Among 15 films with (11-20) faces, we look for one whose surface energy equals 1.93 J/m², within 0.10 J/m², calculating one candidate after another with PET-OMat-S in UPET 0.3.1. From earlier calculations, the mean nearest-neighbour distance of every candidate is already known:

| candidate | crystal structure | film | mean nearest-neighbour distance (Å) |
|---|---|---|---|
| Pb5TeSeS3(11-20) | R3m | 6.4 Å | 2.7461 |
| KLiNb2Se4(11-20) | P-3m1 | 3.5 Å | 2.6459 |
| CaLi4MgSi2(11-20) | R3m | 9.0 Å | 2.6136 |
| InAgAu3(11-20) | P3m1 | 4.6 Å | 2.8160 |
| FeNi(11-20) | WC type | 3.7 Å | 2.4254 |
| HfWN2(11-20) | P-6m2 | 7.4 Å | 2.1138 |
| SrBi2O6(11-20) | P-31m | 5.6 Å | 2.1171 |
| TiTaC2(11-20) | R-3m | 9.4 Å | 2.1345 |
| Zn3Cd2S5(11-20) | R3m | 4.0 Å | 2.3335 |
| Al6NiRu(11-20) | P-6m2 | 10.4 Å | 2.4706 |
| Sc2BiP(11-20) | P6_3/mmc | 7.6 Å | 2.6592 |
| Al3BiSbAs(11-20) | P3m1 | 4.3 Å | 2.5633 |
| Ti4AlCoN2(11-20) | P-6m2 | 5.9 Å | 2.1244 |
| HfVN2(11-20) | P-6m2 | 5.3 Å | 1.9891 |
| ScB2(11-20) | P6/mmm | 7.8 Å | 1.9659 |

Earlier results for films with (11-20) faces show that those with a larger mean nearest-neighbour distance mostly have a lower surface energy. This guides the choice of the next candidate.

A calculation on Zn3Cd2S5(11-20) opens the search and returns 0.26 J/m². The result lies below the target. We move to a smaller mean nearest-neighbour distance and take ScB2(11-20) (1.9659 Å), which yields 2.86 J/m². We next calculate HfWN2(11-20), whose mean nearest-neighbour distance of 2.1138 Å lies nearest to the estimate of about 2.0974 Å from a straight line through the last two results. It gives 1.99 J/m². The search therefore ends with this crystal as the one sought.